At which pressure does the volume per atom of SrNbSeO2 (P4/mmm) reach 16.3 Å³, within 0.1 Å³? Calculations with LDA in Quantum ESPRESSO answer this. The settings open to calculation are 0, 5, 10 and 15 GPa, and no others.

Starting at 0 GPa gives 16.7 Å³. The current value is too high. It is known that pressure lowers the volume per atom. The next setting is therefore 5 GPa, giving 16.1 Å³. No available setting gives 16.3 Å³ within the tolerance. It falls between the results for 0 GPa and 5 GPa, and the closer of these is 5 GPa, with 16.1 Å³. Linear interpolation suggests about 3.3 GPa.